## Screening crystals that contain tantalum for a target elastic constant C11

Among 10 crystals that contain tantalum, the search is for one with an elastic constant C11 of 280.7 GPa within 10.0 GPa, using PET-MAD-S 1.6 calculations in UPET 0.3.1, one candidate at a time.

Listed below is the formation energy of every candidate, as obtained in earlier calculations.

| candidate | structure | formation energy (eV/atom) |
|---|---|---|
| TaMoN2 | P-3m1 | -0.801 |
| Ta2GeSnC2 | P3m1 | 0.296 |
| TaV6 | I4/mmm | 0.005 |
| Ta2AlC | R-3m | -0.566 |
| Zr3TaC4 | Pm-3m | -0.969 |
| TaNbP2 | P-6m2 | -1.068 |
| Ta4Nb3C7 | R-3m | -0.724 |
| TaNbC | P3m1 | -0.674 |
| TiTaAlRh | P4mm | -0.453 |
| TiTaAl2 | P4/mmm | -0.371 |

In earlier results for crystals that contain tantalum, the elastic constant C11 is mostly lower where the formation energy is higher. This is used to choose the next candidate.

A first calculation, for TaMoN2, yields an elastic constant C11 of 459.1 GPa. Too high. Next comes TaV6, whose formation energy is higher, at 0.005 eV/atom, and its result is 205.3 GPa. A straight line through the last two results puts the target at a formation energy of about -0.234 eV/atom. Of those left, TiTaAl2 comes nearest (-0.371 eV/atom), and it gives 238.0 GPa. This is too low, so a crystal with a lower formation energy is next: Ta2AlC, with -0.566 eV/atom. It gives 314.5 GPa. According to a straight line through the last two points, a formation energy of about -0.480 eV/atom should meet the target. The closest remaining choice, TiTaAlRh at -0.453 eV/atom, gives 279.8 GPa. Its value matches the target of 280.7 GPa within the tolerance, so the search ends here.